### A search over pressure for a given lattice parameter c in ZrHfV2Si4 (Pmm2)

To see at which pressure ZrHfV2Si4 (Pmm2) attains a lattice parameter c of 4.681 Å, within 0.006 Å, we run a sequence of calculations with r2SCAN in VASP. The calculations are limited to a fixed set of settings, namely 0, 2.5, 5 and 10 GPa, and no values in between are available.

The first run, at 0 GPa, gives 4.810 Å. The value so far is too high. Since pressure usually shortens the lattice parameters, the next setting should lie on the side this indicates, and so we take 2.5 GPa, which gives 4.776 Å. From a linear estimate based on the last two runs, the target should lie near 9.5 GPa. The run at 10 GPa, as close as the settings allow, gives 4.685 Å. That meets the tolerance, and we can stop after three runs.